Calculations with VASP 6.6.1 at the PBE+D3(BJ) level are used to find the pressure at which CrMoS3O3 (Pm) has a lattice parameter a of 4.85 Å ± 0.03 Å. No runs are provided outside the set 0, 1.5, 3 and 4.5 GPa.

The search starts at 0 GPa, which gives 5.43 Å. 1.5 GPa is chosen next. The value so far is too high, and pressure usually shortens the lattice parameters. The run with 1.5 GPa gives 5.14 Å. From the last two points, a straight line predicts the target at about 3.0 GPa. Running at 3 GPa, the nearest available value, gives 4.96 Å. A straight line through the last two runs reaches the target at about 3.9 GPa. The nearest available setting is 4.5 GPa, which gives 4.86 Å. The result matches 4.85 Å within the tolerance. The search ends after four runs.